## The mean nearest-neighbour distance of crystals that contain carbon and a search for a target value

We have 15 crystals that contain carbon to choose from. We want one with a mean nearest-neighbour distance of 2.1525 Å, give or take 0.0300 Å. Each candidate is calculated in turn with PBEsol in Quantum ESPRESSO 7.5. We do not need to calculate the mean atomic mass. It is known for all candidates:

\begin{tabular}{lr}
\hline
candidate & mean atomic mass (u) \\
\hline
Nb4CN3 (P-3m1) & 53.2 \\
Ti6VC2N5 (R3m) & 30.9 \\
NbW2MoC4 (Pmm2) & 75.6 \\
HfNbC (R3m) & 94.5 \\
V2AsC (P6\_3/mmc) & 47.2 \\
Si5SnC6 (P3m1) & 27.6 \\
V4CN3 (Cmmm) & 32.2 \\
Ti2Si3C5 (R3m) & 24.0 \\
Si2CO6 (C2) & 18.2 \\
ZrHfCN (P4/mmm) & 73.9 \\
Ge2CO6 (C222) & 28.1 \\
Zr2TaC2N (P-3m1) & 66.9 \\
GeSn2Pb4C (P-4m2) & 143.9 \\
TiVMoC2 (R3m) & 43.8 \\
Ta3MoC4 (Pm-3m) & 85.9 \\
\hline
\end{tabular}

Among crystals that contain carbon, a higher mean atomic mass mostly goes with a larger mean nearest-neighbour distance, according to earlier results. That helps us pick the next candidate. First candidate: Ta3MoC4. Its mean nearest-neighbour distance is 2.2065 Å. Too high. The next candidate should have a lower mean atomic mass. We choose NbW2MoC4, whose mean atomic mass is 75.6 u, and get 2.1788 Å. That is close enough to 2.1525 Å. This crystal is the one we wanted.